This brief searches 9 crystals of four elements for one whose transverse speed of sound is 0.91 km/s, to within 0.06 km/s. Each candidate is calculated in turn with PET-OMat-S, using UPET 0.3.1. For each candidate, the volume per atom is already available from earlier calculations.

```
candidate	volume per atom (Å³)
Cs4NbBiCl12 (R-3m)	37.202
Ti4Nb4Si5Ge3 (Pm)	16.007
Mg2Cu2SnSb (P-4m2)	20.113
Ti2MnPbO6 (R3)	12.103
Hf2TiNbN4 (Pmmm)	11.033
HfCo2NiSi4 (Pm)	13.157
Ag2HgSiTe4 (I-42m)	32.527
Mg2ZnCdSe4 (P3m1)	26.853
CoNiSiGe (Pmn2_1)	12.685
```

Among crystals of four elements, a larger volume per atom mostly goes with a lower transverse speed of sound, according to earlier results. The search uses this to choose the next candidate.

1. The search begins with Ti2MnPbO6. Its transverse speed of sound is 2.63 km/s.
2. The result lies above the target. The next candidate therefore has a larger volume per atom: Ag2HgSiTe4, at 32.527 Å³, which gives 1.50 km/s.
3. Since the value is too high, we turn to Cs4NbBiCl12, with a larger volume per atom of 37.202 Å³. The result is 0.92 km/s.

That matches the target of 0.91 km/s, so this is the crystal that was sought.